## Screening crystals that contain chlorine for a specified band gap

Out of 9 crystals that contain chlorine, the search looks for one with a band gap of 1.786 eV ± 0.200 eV. Each candidate is calculated in turn with PBEsol in SIESTA.

Earlier calculations give the following values of formation energy for the candidates.

\begin{tabular}{lr}
\hline
candidate & formation energy (eV/atom) \\
\hline
CaCl2 (fluorite) & -2.6054 \\
Rb2ScTlCl6 (Fm-3m) & -2.0429 \\
Co4AsC2Cl (P-6m2) & 0.0770 \\
Cs2TeCl6 (Fm-3m) & -1.5087 \\
Na3I2Cl (C2/c) & -1.6703 \\
Zn2NCl (Pna2\_1) & -0.6359 \\
Cd2HgCl6 (Immm) & -1.1168 \\
Zr2HfWCl12 (R-3m) & -1.4681 \\
Na3ICl2 (C2/c) & -1.8087 \\
\hline
\end{tabular}

The search draws on a tendency seen in earlier results for crystals that contain chlorine, where those with a higher formation energy mostly have a smaller band gap.

1. The first calculation, for Cs2TeCl6, yields 2.403 eV.
2. As the result exceeds the target, the next candidate should have a higher formation energy. Cd2HgCl6, with -1.1168 eV/atom, yields 1.788 eV.

The search is complete: Cd2HgCl6 reaches 1.788 eV, within the tolerance.